### Which of the crystals that contain magnesium reaches the wanted minimum direct gap?

Among 11 crystals that contain magnesium, we look for a minimum direct gap of 5.25 eV within 0.20 eV, running HSE06+D3(BJ) calculations in VASP 6.6.1 for one candidate at a time. A relaxation with r2SCAN provides the crystal structures for these calculations. Below, we list the mean atomic mass of each candidate, available before the search.

| candidate | structure | mean atomic mass (u) |
|---|---|---|
| Mg5TeSeS3 | Imm2 | 42.43 |
| MgZn5O6 | C222 | 37.27 |
| MgAg2HgAs2S6 | P1 | 65.24 |
| MgZnSi2O6 | C2/c | 24.18 |
| MgHgSe2 | P3m1 | 95.71 |
| MgO | zinc blende | 20.15 |
| Mg4TeSeS2 | P3m1 | 45.99 |
| MgZnO2 | R-3m | 30.42 |
| Mg5Zn3Se4S4 | Cm | 47.61 |
| MgSnO3 | R32 | 38.20 |
| Mg2Pb | antifluorite | 85.27 |

For crystals that contain magnesium, earlier results show that the minimum direct gap mostly falls as the mean atomic mass rises, with a higher mean atomic mass giving a smaller minimum direct gap. This steers the search.

The first candidate is MgZn5O6, and its minimum direct gap comes out at 2.80 eV. We are below the target and move to a lower mean atomic mass: MgO, at 20.15 u, yields 5.29 eV. The result identifies this crystal as the one sought, which completes the search.